Among 10 crystals that contain rhenium, we look for one whose density of states near the Fermi level is 0.28 states/eV per atom, allowing 0.02 states/eV per atom. Each candidate's density of states near the Fermi level is calculated in turn using r2SCAN in VASP.

From earlier calculations, the mean nearest-neighbour distance of each candidate is already known, and the values are listed below.

| candidate | structure | mean nearest-neighbour distance (Å) |
|---|---|---|
| ReW3 | P4/mmm | 2.73 |
| VRe | CsCl type | 2.62 |
| ZnRe | CsCl type | 2.61 |
| ReB2 | Pmmn | 1.94 |
| ReMoO6 | P4mm | 1.82 |
| AlAgRe2 | P4/mmm | 2.64 |
| ReB | Cmcm | 2.03 |
| ZrReSi | P-62m | 2.59 |
| Sr2MgReO6 | I4/m | 2.08 |
| ReW7 | C2/m | 2.73 |

Within crystals that contain rhenium, those with a larger mean nearest-neighbour distance have in earlier results mostly shown a higher density of states near the Fermi level, so the mean nearest-neighbour distance serves as a guide when choosing among the candidates.

1. AlAgRe2 is calculated first, and its density of states near the Fermi level is 0.90 states/eV per atom.
2. The result is too high, so we pick ReMoO6, which has a smaller mean nearest-neighbour distance of 1.82 Å. Its calculation gives 0.18 states/eV per atom.
3. Drawing a straight line through the last two results, we expect the target near a mean nearest-neighbour distance of 1.93 Å. The closest remaining candidate is ReB2 (1.94 Å), which yields 0.27 states/eV per atom.

This crystal satisfies the target of 0.28 states/eV per atom, which ends the search.